To find where the net spin moment per atom of Mn3CdGe2 (P6/mmm) comes to 1.3 μB, within 0.1 μB, we vary the share of Mn replaced by Re and calculate each setting with optB86b-vdW in VASP. The atomic positions and cell shapes are relaxed beforehand with r2SCAN. Each candidate setting must come from this list: 0, 33.3, 50 and 83.3 %.

The first run, at 50 %, gives 0.7 μB. The value falls short, but a single point gives no direction. A second run at 33.3 % yields 1.0 μB.

The direction is right, the distance not yet. At 0 %, the value is 1.3 μB. The value falls inside the tolerance around the target, which ends the search after three runs.